# Finding the biaxial strain in the (111) plane at which BaTaO3 (cubic perovskite) reaches a target density

Exercise: at which biaxial strain in the (111) plane does the density of BaTaO3 (cubic perovskite) reach 8.79 g/cm³, within 0.02 g/cm³? Calculations with PBE in GPAW 26.7.0 answer this. Runs are possible only at -1.5, 0, +1.5 and +3 %.

At +3 %, the first run gives 8.38 g/cm³. The value is too low. We know that stretching a crystal usually lowers its density, so 0 % is the setting to try, and it yields 8.65 g/cm³. A straight line through the last two runs reaches the target at about -1.6 %. The nearest available setting is -1.5 %, which gives 8.79 g/cm³. This is within the tolerance, and the search stops here, after three runs.